Calculations with PBEsol in GPAW 26.7.0 seek the pressure at which the lattice parameter a of Ir (fcc) equals 3.77 Å, within 0.01 Å. The possible settings are 0, 5, 10 and 20 GPa. Values between them were not calculated.

The first run is made at 0 GPa. The result is 3.83 Å. So far the value was too high. The search moved to 10 GPa because pressure usually shortens the lattice parameters. This run gave 3.80 Å. A straight line through the last two runs reaches the target at about 20.0 GPa. The nearest available setting is 20 GPa. It gives 3.77 Å. The value is within the tolerance of the target, so the search stopped.